Target: an electron affinity of 1.157 eV, give or take 0.100 eV. Candidates: 10 films that contain chlorine. Method: PBEsol in GPAW, one crystal per run.

For every candidate, the mean nearest-neighbour distance is available from earlier calculations. They are listed below.

```
candidate,crystal structure,film,mean nearest-neighbour distance (Å)
BaClF(100),P4/nmm,10.9 Å,2.748
AgBiSCl2(100),Cmcm,4.0 Å,2.511
Cs2NaInCl6(110),Fm-3m,11.1 Å,2.733
SiGe3Cl(010),–,"13 Å, H-capped, Cl at the surface",2.308
Na2CdCl4(010),Pbam,5.9 Å,2.598
Cd2AsCl(11-20),R3m,8.8 Å,2.545
RbCl(110),CsCl type,8.2 Å,3.339
KNa2Cl3(010),Immm,11.8 Å,2.837
LiInAsCl(11-20),R3m,6.3 Å,2.463
Cs2SnCl6(110),Fm-3m,11.0 Å,2.692
```

Earlier results for films that contain chlorine show that those with a larger mean nearest-neighbour distance mostly have a smaller electron affinity. That guides the choice here.

1. First candidate: AgBiSCl2(100). Its electron affinity comes out at 4.264 eV.
2. The result is above the target, so we move to a larger mean nearest-neighbour distance. KNa2Cl3(010) has 2.837 Å and gives 1.469 eV.
3. Since that is too high, we pick a crystal with a larger mean nearest-neighbour distance, namely RbCl(110) at 3.339 Å. It gives 1.226 eV.

That fits, so the search stops with this crystal after three runs.